Finding a crystal with a chosen density of states near the Fermi level among crystals that contain palladium

Among 9 crystals that contain palladium, a crystal is sought whose density of states near the Fermi level is 0.56 states/eV per atom, within 0.02 states/eV per atom. Each candidate is calculated in turn with PBE+rVV10L, using VASP 6.6.1. The structures used were those relaxed previously with PBE, a separate method.

For all candidates the mean atomic mass is known in advance, as listed here.

| candidate | mean atomic mass (u) |
|---|---|
| LaGa6Pd (P4/mmm) | 82.96 |
| ZrFePdSi2 (I-4m2) | 61.93 |
| FePdPt (Imm2) | 119.12 |
| Co3PdSi3Ge (R3) | 55.01 |
| SrPd2As2 (I4/mmm) | 90.06 |
| PdPtSi2 (Pmn2_1) | 89.42 |
| LaGa2Pd (Cmmm) | 96.19 |
| FePd4 (R-3m) | 96.30 |
| Ni3Pd3Si2Ge (P-6) | 69.35 |

The choice is guided by earlier results for crystals that contain palladium: in these, a higher mean atomic mass mostly accompanies a higher density of states near the Fermi level. First, FePd4 is calculated, giving 1.19 states/eV per atom. Since the result is too high, Co3PdSi3Ge is chosen next for its lower mean atomic mass of 55.01 u. The result is 0.44 states/eV per atom. From a straight line through the last two points, a mean atomic mass of about 61.62 u is expected to meet the target. ZrFePdSi2 comes closest at 61.93 u and gives 0.55 states/eV per atom. This crystal is the one sought, and the search ends here.